The transverse strain of Ca2Ni6P5 (I4/mmm) as a function of strain along [001] under uniaxial stress

We look for the strain along [001] under uniaxial stress at which the transverse strain of Ca2Ni6P5 (I4/mmm) reaches -0.8 %, within 0.1 %, using PBEsol in VASP. Any run has to use one of -3, -1.5, +1.5 and +3 %.

We start at -1.5 % and obtain 0.5 %. Next comes +1.5 %, chosen because a crystal that is stretched in one direction usually shrinks across it and the value so far is too high. This run gives -0.4 %. Next, a linear estimate: about +2.8 %. The nearest available setting is +3 %, and it gives -0.8 %. That is close enough to the target of -0.8 %, and the search stops here.